This section determines the pressure for which GaAlSb2 (P-4m2) attains an isotopically pure lattice thermal conductivity at 300 K of 31.74 W/(m K), to within 0.90 W/(m K), using PBEsol calculations in VASP. Runs can be carried out only at 0, 2, 4 and 6 GPa, so the answer has to be found among these settings.

The search begins at 0 GPa, where the result is 33.33 W/(m K).

The search began at one of the two extreme settings, and the value obtained there was too high. This leaves only the settings on a single side as options, and 2 GPa was run next. It gave 28.96 W/(m K). No available setting meets the target. The neighbouring settings 0 GPa and 2 GPa give results on either side of 31.74 W/(m K), but both lie outside the tolerance. Of the two, 0 GPa comes closer, with 33.33 W/(m K), and a linear interpolation between them places the target at about 0.7 GPa.